### A target longitudinal speed of sound among crystals that contain zinc

Suppose we want a crystal with a longitudinal speed of sound of 5.344 km/s, give or take 0.060 km/s, among 15 crystals that contain zinc. We calculate the longitudinal speed of sound of the candidates one by one with MACE-MPA-0, using MACE.

The mean atomic mass is already known for every candidate and is listed in the table below.

| candidate | mean atomic mass (u) |
|---|---|
| Zn2AlPN4 (I-4) | 30.6 |
| MgZn3TeS3 (Amm2) | 55.5 |
| Mg2ZnCdS2O2 (Pm) | 40.3 |
| Zn2GaAgS4 (Aem2) | 54.6 |
| ZnBeSn2As4 (I-42m) | 76.4 |
| Zn3WN4 (P2_1) | 54.5 |
| Mg2Zn2Te3Se (R3m) | 80.1 |
| Mg3ZnTeS3 (Amm2) | 45.3 |
| SrCaZn5Ni5 (Cmm2) | 62.3 |
| Zn6TeSe3S2 (P3m1) | 68.4 |
| Zn2CuO3 (P3m1) | 40.4 |
| Zn3CuO4 (Amm2) | 40.5 |
| Zn3Te2S (I-4m2) | 80.6 |
| YZn2 (cubic Laves) | 73.2 |
| Zn2Al5 (C2/m) | 38.0 |

To choose among the candidates, we relied on a trend seen in earlier results for crystals that contain zinc: a higher mean atomic mass mostly goes with a lower longitudinal speed of sound.

1. Our first choice is MgZn3TeS3, with a calculated longitudinal speed of sound of 4.599 km/s.
2. The result is below the target. Following the rule of thumb, we turn to a lower mean atomic mass and try Zn3CuO4 (40.5 u), which gives 5.402 km/s.

So this is the crystal that was sought, and the search ends at this point.